### Controlling the strain normal to the plane of Sr2PdO3 (Immm) by biaxial strain in the (100) plane

The question is at which biaxial strain in the (100) plane the strain normal to the plane of Sr2PdO3 (Immm) reaches -0.481 %, within 0.100 %. Calculations with r2SCAN in VASP answer it. Calculations are available only at -1.5, -0.75, +0.75 and +1.5 %, so the answer must be chosen from these settings.

Starting at +1.5 % gives -0.940 %. It is known that a crystal that is stretched in a plane usually gets thinner across it. The present value is too low, so the search moves to +0.75 % and obtains -0.481 %. This agrees with the target of -0.481 % within the tolerance, so the search ends after two runs.